Using r2SCAN in the unnamed plane-wave code, I searched for the thickness of a film with (11-20) faces at which the calculated density of states near the Fermi level of HfTaNbC3 (P3m1) equals 0.51 states/eV per atom to within 0.01 states/eV per atom. The crystal structures were relaxed beforehand with PBEsol. Calculations can be carried out only at the following settings: 4.8, 6.4, 8 and 9.5 Å.

My first run used 6.4 Å and gave a value of 0.36 states/eV per atom. The result is too low, but one point cannot show the direction of change, so I added a run at 9.5 Å. This gave 0.32 states/eV per atom.

This step went the wrong way, so the next run used 4.8 Å, on the opposite side. It gave 0.51 states/eV per atom. This is close enough to 0.51 states/eV per atom to fall within the tolerance, so no further runs were needed.